The biaxial strain in the (001) plane at which the band gap of Al2GaInN4 (Pm) attains 1.545 eV, to within 0.005 eV, is to be determined. For this purpose, calculations are carried out with WC using SIESTA. Prior to these calculations, the structures had been relaxed with PBE. The settings open to calculation are restricted to -1, 0, +1 and +2 %.

The first run, at 0 %, gives 1.620 eV. This exceeds the target, but one run alone does not reveal how the value responds to the setting. A second run at +2 % gives 1.543 eV. This value lies within the tolerance of the target, so the search is concluded after two runs. By interpolation between the calculated points, exactly 1.545 eV would be obtained at about +1.95 %.